Among 12 crystals of space group P4/mmm, we look for one whose minimum direct gap is 1.2 eV, to within 0.1 eV. Each candidate is calculated separately with SCAN, using GPAW 26.7.0. The crystal structures used here had been relaxed beforehand with PBEsol. We already know the mean atomic mass of each crystal, and the table gives these values.

```
candidate  mean atomic mass (u)
ZrTiPb2O6                 64.95
Sr2TiSnO6                 43.78
Ba2ZrTiO6                 50.97
Ba2HfTiO6                 59.70
K3BaSe2Cl                 64.00
ScInN2                    46.95
Sr2HfTiO6                 49.76
Cs2YAgCl6                 67.53
MgZrAl2O6                 26.55
K3BaSe2Br                 70.35
TiSnPb2O6                 67.70
Ca2ZrTiO6                 31.52
```

In earlier results for crystals of space group P4/mmm, crystals whose mean atomic mass is higher mostly have a minimum direct gap that is smaller. This gives us a reasonable order in which to try the candidates.

Our starting candidate is Ca2ZrTiO6. Its minimum direct gap turns out to be 2.4 eV.

We are above the target, and a crystal with a higher mean atomic mass comes next: Ba2HfTiO6, at 59.70 u. Its result is 2.9 eV.

With Ba2HfTiO6, the value moved away from the target rather than towards it. The mean atomic mass alone does not settle the question, so the search continues. Since the value is too high, the next candidate should have a higher mean atomic mass. We take TiSnPb2O6, with 67.70 u, which gives 2.3 eV.

This is too high, so we turn to a crystal with a higher mean atomic mass: K3BaSe2Br, whose mean atomic mass is 70.35 u. It gives 1.2 eV.

That matches the target of 1.2 eV, so this is the crystal we wanted, and the search is complete after four runs.